Take SrHfFe2O6 (R3). We change its biaxial strain in the (0001) plane until the mean nearest-neighbour distance is 2.0275 Å, within 0.0008 Å. The calculations are PBE, done in VASP. There are runs at 0, +1, +2 and +3 %. Those are the only settings we can use.

The first run is at 0 %. It gives 2.0164 Å. Right now we are too low. From physics, stretching a crystal usually moves its atoms apart. So the next run should use +2 %. That run gives 2.0271 Å. This meets the target 2.0275 Å within the tolerance. No more runs are needed.